To establish the thickness of a film with (110) faces that gives SrCaSbI (P4/mmm) a band gap of 0.9 eV (tolerance 0.1 eV), a series of PBE+D4 calculations was performed with CP2K. Runs are available at 6.6, 9.9, 13.2 and 16.5 Å and at no other settings.

The first calculation, at 13.2 Å, gave 0.4 eV. With the value too low and only one run available, the direction was uncertain, so a second calculation was carried out at 9.9 Å. It gave 0.5 eV. Since the step did not go far enough, the next point was taken beyond it, at 6.6 Å, giving 0.9 eV. With this value inside the tolerance, the search was concluded.